### Finding the share of S replaced by Se at which CsHSO4 (P2_1/c) reaches a target density

This section seeks the share of S replaced by Se that brings the density of CsHSO4 (P2_1/c) to 3.468 g/cm³, within 0.020 g/cm³. The calculations are done with PBEsol in VASP 6.6.1. Within this work, runs are possible at 0, 25, 50, 75 and 100 % and at no other settings.

A first run is made at 75 % and gives 3.661 g/cm³. This is too high, and a single run does not show which way to go, so a second run is made at 50 %. It gives 3.560 g/cm³. The last two runs, joined by a straight line, place the target at about 27 %. At 25 %, the nearest setting to that, the result is 3.469 g/cm³. With this value inside the tolerance, the search is complete after three runs.